The aim is to find the biaxial strain in the (001) plane at which the effective hole mass of Rb2TiCu2S4 (P4_2/mcm) reaches 1.854 mₑ, within 0.050 mₑ. This is determined with r2SCAN calculations in GPAW 26.7.0. Runs are available at -0.5, 0, +0.5 and +1 % and at no intermediate or further settings.

The first run, at 0 %, gives 0.928 mₑ. Too low a value was obtained. With only one run the direction is unknown, so a second one is done at -0.5 %. It gives 0.871 mₑ. The wrong direction was chosen in the last step, so the next setting is +0.5 %. It gives 1.073 mₑ. The change was in the right direction but too small. Going further, to +1 %, gives 1.846 mₑ. This meets the target: at +1 %, the value is 1.846 mₑ.